We searched for the pressure that brings the volume per atom of HgS (zinc blende) to 25.1 Å³ within 0.1 Å³, using PBEsol in VASP. We can run at 0, 1, 2 and 3 GPa and at no other setting.

At 3 GPa, the starting value is 24.4 Å³. 2 GPa is run next, because the value is too low and pressure lowers the volume per atom. It gives 24.8 Å³. A linear estimate from the last two runs puts the target at about 1.3 GPa, so we run the closest setting, 1 GPa, and get 25.1 Å³. The result is within tolerance, which ends the search after three runs.